We look for a crystal among 9 crystals of space group Cmm2 with a shear modulus of 15.97 GPa, to within 3.00 GPa. Each candidate is calculated separately, using PET-OMat-S in UPET 0.3.1. Earlier calculations have already provided the formation energy of these candidates. They are listed here.

```
candidate,formation energy (eV/atom)
ZrFe3Mo3Sn6,-0.018
ZrFe3Mo3Si6,-0.325
TaCu3Te2S2,-0.453
Mg3Zn3Cd2Te8,-0.616
Li3NbTe2S2,-0.878
NbCu3Te2S2,-0.298
MnCo7,0.033
TaAg3Te2S2,-0.400
ZrFe3Mo3Ge6,-0.189
```

The search is guided by a trend seen in earlier results for crystals of space group Cmm2. Those with a higher formation energy mostly also have a higher shear modulus.

1. Our first calculation, for MnCo7, gives a shear modulus of 93.95 GPa.
2. Too high, so we choose a lower formation energy. The next candidate is TaCu3Te2S2 (-0.453 eV/atom), which gives 21.61 GPa.
3. The result is above the target. We move to a crystal with a lower formation energy, Mg3Zn3Cd2Te8 at -0.616 eV/atom, and obtain 15.32 GPa.

Since this matches 15.97 GPa within the tolerance, the search ends with this crystal.